**Choosing the pressure that gives GaIn3Se2S2 (P3m1) a wanted volume per atom**

We look for the pressure at which GaIn3Se2S2 (P3m1) has a volume per atom of 23.22 Å³. A deviation of up to 0.20 Å³ is accepted. The calculations use PET-MAD-S 1.6+D3(BJ) in UPET. Runs can be carried out at 0, 1.5, 3 and 6 GPa and at no other settings.

The first run is at 0 GPa. It gives 26.50 Å³. The last value was too high. It is known that pressure lowers the volume per atom. We therefore try 3 GPa. With this setting the result is 24.57 Å³.

The last two runs define a straight line. That line meets the target at about 5.1 GPa. The next run is at the nearest available setting, 6 GPa, and gives 23.33 Å³. That meets the target of 23.22 Å³. No further runs are needed.